# Search for the biaxial strain in the (0001) plane that yields a specified density in NbS (NiAs type)

Calculations with PBEsol, performed in Quantum ESPRESSO 7.5, are used to find the biaxial strain in the (0001) plane that brings the density of NbS (NiAs type) to 6.79 g/cm³ within 0.01 g/cm³. Runs are possible at 0, +1, +2 and +3 % only, and no other settings were considered.

The search is started at 0 %, which yields 6.87 g/cm³. Because stretching a crystal usually lowers its density, and the current value is too high, the search was moved to +1 %. There, 6.79 g/cm³ was obtained. This result meets the target within the tolerance. The search was accordingly concluded, two runs having been made in all.